## Search over the share of P replaced by Bi for a specified density in SrSbP (P4/nmm)

At what share of P replaced by Bi does the density of SrSbP (P4/nmm) reach 5.965 g/cm³, to within 0.090 g/cm³? This is answered with a series of r2SCAN calculations in VASP. Runs are possible at 0, 25, 50, 75 and 100 % and at no other setting.

At 100 %, the initial run yields 6.360 g/cm³. The first run used a setting at the end of the available range, and its result was too high. Only settings on one side therefore remain, and the next to try is 75 %, which gives 5.965 g/cm³. As this falls within the tolerance, the search is complete after two runs.